## Matching a wanted band gap with one of the crystals of space group P6_3/mmc that contain oxygen

The task: among 14 crystals of space group P6_3/mmc that contain oxygen, find one with a band gap of 2.26 eV, within 0.10 eV. Each candidate takes a PBEsol calculation in FLEUR MaX-R8.1, run one after another. All structures had first been relaxed with a separate method, r2SCAN.

Each candidate's mean atomic mass is already available:

| candidate | mean atomic mass (u) |
|---|---|
| RbScO2 | 41 |
| CuScO2 | 35 |
| ScAlO3 | 24 |
| YInCd2O5 | 57 |
| BaO | 77 |
| ScAuO2 | 68 |
| CdO | 64 |
| Zn4AlGaO7 | 36 |
| LiScO2 | 21 |
| Zn2AlInO5 | 39 |
| LiO | 11 |
| AlInO3 | 38 |
| YAlO3 | 33 |
| ScInCd2O5 | 52 |

Among crystals of space group P6_3/mmc that contain oxygen, a higher mean atomic mass mostly goes with a smaller band gap, according to earlier results. This helps us choose. The calculation for ScAlO3, the first candidate, gives 3.97 eV. The result is above the target, so we move to a higher mean atomic mass. The crystal YInCd2O5, at 57 u, gives 0.97 eV. A straight line through the last two results puts the target at a mean atomic mass of about 43 u. Of the crystals left, RbScO2 (41 u) comes nearest, and it gives 0.86 eV. This is a step in the wrong direction: RbScO2 breaks the rule of thumb. More than mean atomic mass matters here, and we keep looking. Since the value is too low, the next candidate has a lower mean atomic mass: YAlO3 with 33 u, giving 3.59 eV. Since the value is too high, the next candidate has a higher mean atomic mass: Zn2AlInO5 with 39 u, giving 1.60 eV. Too low. We pick a crystal with a lower mean atomic mass, CuScO2 (35 u), and get 2.32 eV. This is the crystal we were looking for.